To see at which biaxial strain in the (0001) plane Al3Ni (R-3m) attains a volume per atom of 14.467 Å³, within 0.020 Å³, we run a sequence of calculations with CHGNet 0.3.0 in the chgnet package. It is worth stating the constraint explicitly: the only settings available for runs are -1.5, -0.75, 0, +0.75 and +1.5 %.

The first calculation is done at 0 %. It gives 14.366 Å³. The value so far is too low. Since stretching a crystal usually gives it more volume, the next setting should lie on the side this indicates, and so we take +1.5 %, which gives 14.524 Å³. From a linear estimate based on the last two runs, the target should lie near +0.96 %. The run at +0.75 %, as close as the settings allow, gives 14.456 Å³. That meets the tolerance, and we can stop after three runs.